**Exercise: screening crystals of space group P-4m2 that contain tellurium for a target maximum zone-centre phonon frequency without LO shift**

Our target is a maximum zone-centre phonon frequency without LO shift of 176.5 cm⁻¹, with a tolerance of 6.0 cm⁻¹. The candidates are 8 crystals of space group P-4m2 that contain tellurium. We compute their maximum zone-centre phonon frequencies without LO shift one by one with r2SCAN in VASP 6.6.1.

For each candidate, the bulk modulus is known from earlier work. We list them here.

| candidate | bulk modulus (GPa) |
|---|---|
| In3CuP2Te2 | 57.7 |
| In3AuP2Te2 | 57.1 |
| Hg4Te3Se | 42.4 |
| HgCdTe2 | 40.4 |
| In3AgP2Te2 | 53.0 |
| In3AuSb2Te2 | 45.3 |
| In3AgSb2Te2 | 43.9 |
| Cd2TeSe | 45.8 |

For crystals of space group P-4m2 that contain tellurium, earlier results link the bulk modulus to the maximum zone-centre phonon frequency without LO shift. A higher bulk modulus mostly comes with a higher maximum zone-centre phonon frequency without LO shift. The search follows this trend.

The first candidate is In3AgP2Te2. Its maximum zone-centre phonon frequency without LO shift comes out as 306.0 cm⁻¹. This is too high. So we choose a crystal with a lower bulk modulus: HgCdTe2, with 40.4 GPa. It gives 142.9 cm⁻¹. We draw a straight line through the last two results. It reaches the target near a bulk modulus of 43.0 GPa. The closest candidate left is Hg4Te3Se (42.4 GPa), which gives 146.7 cm⁻¹. We are below the target. We therefore move to a higher bulk modulus. The candidate In3AuSb2Te2 has 45.3 GPa and gives 179.3 cm⁻¹. That is close enough to 176.5 cm⁻¹. This crystal is our answer.